**Finding the right elastic constant C13 among crystals of space group P4/nmm**

Calculations with PBEsol in VASP 6.6.1, made one candidate at a time, are used to find which of 9 crystals of space group P4/nmm reaches an elastic constant C13 of 37 GPa, within 3 GPa. Earlier calculations already give the mean nearest-neighbour distance of each candidate, as the table below shows.

| candidate | mean nearest-neighbour distance (Å) |
|---|---|
| BaAgTeF | 2.7471 |
| SrAgTeF | 2.6818 |
| CaAgTeF | 2.6233 |
| NiRuGe | 2.3967 |
| BaICl | 3.2319 |
| BaLiTeF | 2.7047 |
| SrBrF | 2.7304 |
| ZrSeO | 2.4172 |
| KCdBi | 3.2129 |

Looking at earlier results for crystals of space group P4/nmm, a larger mean nearest-neighbour distance generally comes with a lower elastic constant C13. This trend, limited to crystals of space group P4/nmm, shapes the search.

1. First up is KCdBi: its elastic constant C13 comes out at 13 GPa.
2. The last result is too low. Going to a smaller mean nearest-neighbour distance means BaAgTeF, with 2.7471 Å, and its result is 40 GPa.

This is the crystal being sought, so the search ends here.